The task: among 11 crystals that contain aluminium, find one with an elastic constant C44 of 22.23 GPa, within 2.00 GPa. Each candidate is calculated in turn with PET-MAD-S 1.6 in UPET 0.3.1.

We start from earlier calculations. They give the following formation energy for the candidates.

```
candidate             formation energy (eV/atom)
MgAl2AgAu2 (P-3m1)                        -0.374
InAlN2 (P3m1)                             -0.768
AlGaIn2Sn8P4 (P-6m2)                       0.121
Al3In2As3P2 (R3m)                         -0.516
Al4AsP2N (R3m)                            -0.640
AlGaInSb3 (I4mm)                          -0.007
AlP (NiAs type)                           -0.436
LiAl2AgS4 (I-4)                           -1.216
Al3Mo2 (I4/mmm)                           -0.122
Sc2AlInN4 (R3m)                           -1.398
Al3Ga2As3N2 (R3m)                         -0.409
```

For crystals that contain aluminium, earlier results help. When the formation energy is higher, the elastic constant C44 is mostly lower. The choice follows this trend.

For Al3In2As3P2, the first candidate, the calculation gives 31.41 GPa. That is too high. So a crystal with a higher formation energy comes next: MgAl2AgAu2, whose formation energy is -0.374 eV/atom. It gives 22.68 GPa. The result matches 22.23 GPa within the tolerance. The search among the crystals stops here.